# The lattice parameter a of Y3NbO7 (Cmmm) as a function of pressure

For Y3NbO7 (Cmmm), the lattice parameter a depends on the pressure. We look for the setting that gives 7.38 Å, within 0.02 Å, using PET-MAD-S 1.6 in UPET 0.3.1. The available settings are limited to 0, 5, 10 and 20 GPa. Other settings cannot be computed.

Our first run is at 10 GPa. It yields 7.18 Å.

Here the result is too low. Since pressure usually shortens the lattice parameters, we can tell where to look rather than guess. The next run uses 0 GPa, and it yields 7.38 Å. The run at 0 GPa gives 7.38 Å, which is close enough to 7.38 Å. The search ends after two runs.